**Search over pressure for a target volume per atom in SiGe (Cm)**

At what pressure does the volume per atom of SiGe (Cm) come to 20.92 Å³, within 0.02 Å³? To answer this, we carried out Tersoff calculations with LAMMPS. Only the settings 0, 0.5, 1 and 1.5 GPa are accessible in these calculations.

Starting at 0.5 GPa, we obtain 21.15 Å³.

At this point the value is too high. It is known that pressure lowers the volume per atom. Following this, we chose 1.5 GPa, which gives 20.92 Å³. The result falls within the tolerance, which completes the search after two runs.